This entry records the search for the biaxial strain in the (110) plane at which the density of Mg2GeO4 (spinel) reaches 4.247 g/cm³, within 0.009 g/cm³. Each run is a PBEsol calculation performed in VASP. Calculations are available only at the following settings: -1, 0, +1 and +2 %.

The initial setting is 0 %, and the corresponding result is 4.366 g/cm³. So far the result is too high. It is known that stretching a crystal usually lowers its density. The search therefore moves to +1 %, which yields 4.305 g/cm³. From the last two runs, a linear estimate puts the target at about +2.0 %. Of the settings available, +2 % lies closest, and there the result is 4.245 g/cm³. The result is within the tolerance, so no further run is needed. In total, three runs were made.

The following table records every run discussed here, in the sequence of execution.

<table>
<tr><th>strain (%)</th><th>density (g/cm³)</th></tr>
<tr><td>0</td><td>4.366</td></tr>
<tr><td>1</td><td>4.305</td></tr>
<tr><td>2</td><td>4.245</td></tr>
</table>